## ZrB2 (P6/mmm): longitudinal speed of sound as a function of share of Zr replaced by Ta

Which share of Zr replaced by Ta gives ZrB2 (P6/mmm) a longitudinal speed of sound of 8.89 km/s? The tolerance is 0.10 km/s. Runs with PET-OMAD-S in UPET settle this. Each run must use one of the settings 0, 33.3, 66.7 and 100 %.

At 33.3 % the result is 7.83 km/s. The target is higher. With one run only, the way to go is unclear. The next run is at 0 %. It gives 8.88 km/s. The result matches the target of 8.89 km/s within the tolerance. The search stops after two runs.